MACE-MPA-0 calculations in MACE 0.3.16 are used to find at which share of Ni replaced by Cu the density of AlNi (CsCl type) equals 5.677 g/cm³, within 0.010 g/cm³. Calculations can be carried out only at the following settings: 0, 25, 50, 75 and 100 %.

A first run at 25 % yields 5.895 g/cm³.

Too high so far. With only one run the direction is unknown, so 75 % is tried next and gives 5.810 g/cm³.

The last step went the right way but not far enough, so the next run is at 100 %, further on. It gives 5.683 g/cm³.

That result lies within the tolerance, so the search stops here after three runs.